Calculations with r2SCAN, run in VASP 6.6.1, are used here to find which of 11 films that contain tin has an electron affinity of 4.1 eV, within a tolerance of 0.1 eV, testing one candidate at a time. Previous calculations have established the mean nearest-neighbour distance of every candidate. These values are collected in the following table.

| candidate | crystal structure | film | mean nearest-neighbour distance (Å) |
|---|---|---|---|
| SnPbTeSe(11-20) | R3m | 8.8 Å | 2.85 |
| ZnSnSb2(110) | I-42d | 4.5 Å | 2.67 |
| SrSnTe2(001) | – | 13 Å, Sn at the surface | 3.11 |
| SnPb2Te2Se(100) | Imm2 | 4.4 Å | 2.88 |
| Cd2Sn3O8(110) | C2/m | 10.9 Å | 2.06 |
| Sn3TeSe2(100) | Immm | 8.7 Å | 2.81 |
| Sn3N4(0001) | P6_3/m | 3.4 Å | 2.01 |
| Rb2SnBr6(111) | Fm-3m | 18.4 Å | 2.87 |
| HfSnS4(110) | Imma | 5.1 Å | 2.39 |
| Ge2SnN4(010) | P2_1/m | 6.4 Å | 1.82 |
| CdSnPbTe3(11-20) | P3m1 | 8.8 Å | 2.92 |

The choice of candidates is guided by what earlier results show for films that contain tin: a larger mean nearest-neighbour distance usually comes with a smaller electron affinity.

We start with Rb2SnBr6(111). Its electron affinity is 4.8 eV.

Too high, so we move to a larger mean nearest-neighbour distance. The choice is SrSnTe2(001), whose mean nearest-neighbour distance is 3.11 Å, and its result is 4.0 eV.

The value now falls within the accepted range around the target, so this is the crystal the search was after.